# PbTiO3 (P4mm): adjusting strain along [001] under uniaxial stress to reach a given band gap

At what strain along [001] under uniaxial stress does the band gap of PbTiO3 (P4mm) reach 3.42 eV, within 0.01 eV? We answer this with G0W0@PBE calculations in VASP. Relaxation of the structures had been done with PBEsol ahead of these runs. The settings open to us are limited to -1.5, -0.75, 0, +0.75 and +1.5 %.

Starting at 0 %, we obtain 3.52 eV.
That is too high, and one run does not show which way to go, so we tried -0.75 % next, which gives 3.49 eV.
Right direction, not far enough: the run at -1.5 % yields 3.42 eV.
That falls within the tolerance, which ends the search after three runs.